Finding the biaxial strain in the (001) plane at which YRe2SiC (Cmcm) has the desired mean nearest-neighbour distance

This search concerns YRe2SiC (Cmcm): which biaxial strain in the (001) plane brings its mean nearest-neighbour distance to 2.2112 Å, within 0.0010 Å? Each run is a calculation with PBE in GPAW. Calculations are possible at -2, -1, 0, +1 and +2 % and at no other settings.

A first run is made at 0 %. It gives 2.2060 Å. The value obtained is too low. Physically, stretching a crystal usually moves its atoms apart. The search accordingly proceeds to +1 %, with a result of 2.2115 Å. This agrees with the target of 2.2112 Å within the tolerance. The search stops. An interpolation between the runs places the exact target of 2.2112 Å at about +0.95 %.